## A screen of crystals of space group P6/mmm for a chosen formation energy

To find which of 11 crystals of space group P6/mmm reaches a formation energy of 0.08 eV/atom within 0.02 eV/atom, the candidates are calculated in turn with vdW-DF-cx in SIESTA.

Previous calculations have determined the mean nearest-neighbour distance of each candidate. These values are collected in the table below.

\begin{tabular}{lr}
\hline
candidate & mean nearest-neighbour distance (Å) \\
\hline
ZnBe5 & 2.19 \\
CaCu5 & 2.55 \\
HfBe5 & 2.24 \\
ScBe5 & 2.26 \\
AgRu3Si2 & 2.54 \\
CaZn3Cu2 & 2.62 \\
CaZn5 & 2.65 \\
LiC12 & 1.52 \\
YRu3Si2 & 2.55 \\
ZrBe5 & 2.25 \\
CaAl2 & 2.85 \\
\hline
\end{tabular}

In earlier results for crystals of space group P6/mmm, the formation energy mostly falls as the mean nearest-neighbour distance rises, so that a larger mean nearest-neighbour distance goes with a lower formation energy. The candidates are chosen accordingly.

1. The first calculation is for YRu3Si2. Its formation energy comes out as -0.62 eV/atom.
2. The result is below the target. The search therefore moves to a crystal with a smaller mean nearest-neighbour distance, LiC12 (1.52 Å), which gives 0.08 eV/atom.

This crystal is the one that was looked for, so the search ends here.